For MgZnNF (P-6m2), which biaxial strain in the (0001) plane gives a maximum zone-centre phonon frequency without LO shift of 504 cm⁻¹? Within 4 cm⁻¹ is close enough. Calculations with PBEsol in Quantum ESPRESSO 7.5 will tell. The available settings are -3, -2, -1 and 0 %. No others can be run.

The first run is at 0 %. It gives 430 cm⁻¹.
The first setting was the outermost one available. Its value was too low. So the remaining choices all lie on one side. We try -2 % next and obtain 478 cm⁻¹.
From the last two runs, a linear estimate gives roughly -3.1 %. The closest setting we can use is -3 %. There the value is 503 cm⁻¹.
This is within the tolerance, so the search ends.